Among 9 crystals that contain lutetium, we search for one whose elastic constant C44 is 57 GPa within 1 GPa. The candidates are calculated one by one with PET-OMAD-S, using UPET.

The candidates and their volume per atom, as known from earlier calculations, are these:

```
candidate	structure	volume per atom (Å³)
CsLuS2	R-3m	26.87
LuNi2B2C	I4/mmm	10.27
LuRh3B	Pm-3m	14.02
LuAu	CsCl type	21.23
LuCu2Si2	I4/mmm	14.82
LuPd2Sn	Heusler	18.14
LuTlS2	R-3m	23.80
Lu3ZrP4	Pm-3m	19.42
Lu2Mg9Sc	P-3m1	23.32
```

In crystals that contain lutetium, as earlier results show, the elastic constant C44 mostly decreases as the volume per atom becomes larger. This served as our guide in the search. The first candidate is CsLuS2, and its elastic constant C44 comes out as 25 GPa. The last result falls short, so we go to LuPd2Sn, where the volume per atom is smaller (18.14 Å³). The calculation gives 47 GPa. A linear estimate from the last two results gives a volume per atom of about 14.17 Å³. The closest remaining candidate is LuRh3B, at 14.02 Å³. It gives 57 GPa. This is the crystal we were looking for, so the search ends here.